Here the question is which of 16 crystals of space group P-6m2 reaches a minimum direct gap of 0.46 eV within 0.05 eV, answered by calculating one candidate at a time with r2SCAN+D3(BJ) in VASP. Earlier calculations provide the formation energy of each candidate, as given in the table below.

| candidate | formation energy (eV/atom) |
|---|---|
| AlBPN | -0.588 |
| B6AsN5 | -0.231 |
| Ga2SeS | -0.740 |
| W2Se3S | -0.695 |
| GeSnTeSe | -0.144 |
| B2PN | 0.092 |
| WMoSe2S2 | -0.822 |
| MoSeS | -0.893 |
| InSe | -0.664 |
| InTe | -0.450 |
| WSeS | -0.784 |
| AlB7N8 | -1.005 |
| GaTlS2 | -0.489 |
| Mo2Se3S | -0.818 |
| Mo3SnS8 | -0.772 |
| B4AsN3 | 0.131 |

Among crystals of space group P-6m2, a higher formation energy has mostly gone with a smaller minimum direct gap in earlier results, and the choice of candidates follows this trend.

For Mo3SnS8, the first candidate, the result is 1.43 eV.

As the value is above the target, B6AsN5 is chosen next for its higher formation energy of -0.231 eV/atom, and it gives 0.46 eV.

The search thus ends with this crystal, which meets the target within the tolerance.